Using LAMMPS 22 Jul 2025 at the EAM level, we searched for the strain along [0001] under uniaxial stress giving Ta2W4Mo (R-3m) a uniaxial stress of -8.896 GPa, within 0.800 GPa. The settings open to us are limited to -2.4, -1.2, +1.2 and +2.4 %.

The run at +2.4 % comes out at 7.119 GPa. The value so far is too high. Since more stretching needs more tensile stress, the next run uses -1.2 %, which gives -4.119 GPa.

The last two points, joined by a straight line, meet the target at about -2.7 %. We used -2.4 %, the nearest setting, which gives -8.751 GPa. This is close enough to -8.896 GPa, and the search ends after three runs.